### The minimum direct gap of crystals that contain zinc: finding a suitable crystal

Which of 15 crystals that contain zinc has a minimum direct gap of 1.718 eV, within 0.080 eV? To answer this, we calculate the minimum direct gap of one candidate after another with PBE+D3(BJ) in CP2K 2026.2. Earlier work has established the volume per atom of all candidates. The values are as follows.

```
candidate,volume per atom (Å³)
ZnCd2Te3 (I-4m2),32.880
Mg4ZnSe5 (I4/m),20.215
ZnHgI4 (P-4m2),38.380
ZnS (NiAs type),16.262
ZnTe (wurtzite),28.535
Zn2SeS (Pmn2_1),21.089
ZnHgS2 (R3m),22.651
Zn5TeSe2S2 (I-4m2),22.533
ZnCdTeSe (Pmm2),28.588
SrZn2As2 (P-3m1),22.034
MgZnO2 (P3m1),12.164
MgZnO2 (Pmma),11.501
HgZnTe2 (P-4m2),31.951
Mg3ZnO4 (P4/mmm),9.643
Mg2Zn3O5 (I-4m2),12.188
```

Earlier results for crystals that contain zinc show that those with a larger volume per atom mostly have a smaller minimum direct gap. This guides the choice of the next candidate. For Zn5TeSe2S2, the first candidate, the minimum direct gap is found to be 1.085 eV. Too low a value calls for a smaller volume per atom. The next candidate is ZnS, at 16.262 Å³, and it yields 1.694 eV. This crystal is therefore the one sought, and the search ends here.